Calculations with r2SCAN+SOC in the unnamed code were run for Ga2SbAs (P-4m2) to find the biaxial strain in the (001) plane giving a mean nearest-neighbour distance of 2.5359 Å, within 0.0010 Å. The available settings were -0.5, 0, +0.5 and +1 %, and no runs were made at other values.

The search began with a run at 0 % and a result of 2.5285 Å. So far the value had been too low. It is established that stretching a crystal usually moves its atoms apart, so +1 % was chosen for the next run, and it gave 2.5393 Å. Drawing a straight line through the last two results gave about +0.69 % for the target. The run at +0.5 %, the nearest possible setting, gave 2.5340 Å. No setting met the requirement. The neighbouring settings +0.5 % and +1 % gave results on either side of 2.5359 Å, and both were outside the tolerance. +0.5 % came closest, at 2.5340 Å, and linear interpolation placed the target at roughly +0.68 %.

All runs made so far are collected in the following table in the order they were carried out.

| strain (%) | mean nearest-neighbour distance (Å) |
|---|---|
| 0 | 2.5285 |
| 1 | 2.5393 |
| 0.5 | 2.5340 |